Problem: from 10 crystals that contain aluminium, find a crystal with a formation energy of −3.3109 eV/atom (tolerance 0.1000 eV/atom). The formation energy is computed with MACE-MPA-0 in MACE 0.3.16 for one candidate at a time.

Values of volume per atom, known from earlier calculations, are as follows for each candidate.

| candidate | structure | volume per atom (Å³) |
|---|---|---|
| Al2InSbN2 | Imm2 | 17.380 |
| ScAl4Ga2InO12 | Pm | 10.939 |
| Al2B2Sb3P | Fmm2 | 21.245 |
| YAl3P2N2 | Cm | 16.824 |
| RbAlSiO4 | P6_3 | 15.704 |
| ZnAl3GaCdO8 | P-1 | 10.611 |
| Al2GaIn4Sb7 | R3m | 33.363 |
| Al2Ga4SbAs4P | C2 | 23.952 |
| YAlO3 | cubic perovskite | 10.225 |
| Sc5Al3N8 | Pm | 10.414 |

For crystals that contain aluminium, earlier results indicate that a larger volume per atom mostly goes with a higher formation energy. The search uses this relation.

1. We start with Al2Ga4SbAs4P, which gives −0.3654 eV/atom.
2. A candidate with a smaller volume per atom should bring the value down. The next one is YAlO3, whose volume per atom is 10.225 Å³, and it gives −3.3405 eV/atom.

This crystal is the one sought, and the search ends.